At which biaxial strain in the (0001) plane does the strain normal to the plane of MgCdS2 (R3m) reach 1.75 %, to within 0.20 %? Calculations with PBE in GPAW 26.7.0 are used to find out. Runs are possible at -2, -1, +1 and +2 % and at no other settings.

Starting at +1 %, we obtain -0.79 %. The current value is too low. It is known that a crystal that is stretched in a plane usually gets thinner across it, so the appropriate next step is -2 %, for which the value is 1.62 %. Since this is close enough to 1.75 %, the search ends at this point.